The aim was to find which of 10 crystals that contain oxygen had a density of 7.83 g/cm³, within 0.20 g/cm³. The density was calculated for one candidate at a time with SevenNet-0 in SevenNet.

The following table lists the mean atomic mass of each candidate, which was known before any calculation.

```
candidate           mean atomic mass (u)
CaMgO2 (Fd-3m)                      24.1
LiZn5O3F5 (R3m)                     34.1
AlAgO2 (P6_3/mmc)                   41.7
ScAl2SbO6 (R3)                      31.7
LaTiNO2 (Pmma)                      46.6
NaNbSO2 (P4/mmm)                    36.0
Mg3ZnSi2O8 (R-3m)                   23.0
TaRuPb2O6 (P4/mmm)                  79.2
Li2NiCuO4 (Imma)                    25.0
BaSrTi2O6 (I4mm)                    41.7
```

The choice of the next candidate was guided by earlier results for crystals that contain oxygen: in these, a higher mean atomic mass was mostly found together with a higher density.

The search started from LiZn5O3F5, which gave 4.72 g/cm³. Since the value was too low, LaTiNO2 was calculated next, as its mean atomic mass of 46.6 u was higher. The result was 6.18 g/cm³. Being too low, this pointed to a crystal with a higher mean atomic mass. The choice was TaRuPb2O6, with 79.2 u, and it gave 9.86 g/cm³. No crystal was found. Over three runs, the computed values, together with the search rule, narrowed the expected mean atomic mass to the range from 46.6 u to 79.2 u. No untried candidate lay in this range. The closest computed value was 6.18 g/cm³, for LaTiNO2.